Calculations with WC in SIESTA are used to identify the biaxial strain in the (0001) plane that brings the maximum atomic spin moment of LiVF3 (R-3) to 2.250 μB, within 0.005 μB. The crystal structures used in these calculations had previously been relaxed with PBEsol. The set of permitted settings comprises -1, -0.5, 0, +0.5 and +1 % and nothing beyond these.

An initial calculation at +1 % yields 2.296 μB. A result above the target at the outermost setting leaves only one direction open for the search. The calculation proceeds to +0.5 %, which gives 2.273 μB. A straight line fitted to the last two values meets the target at approximately 0.00 %. The run at 0 %, the setting closest to this estimate, returns 2.249 μB. The target is thereby reached within the tolerance, and the search closes after three runs.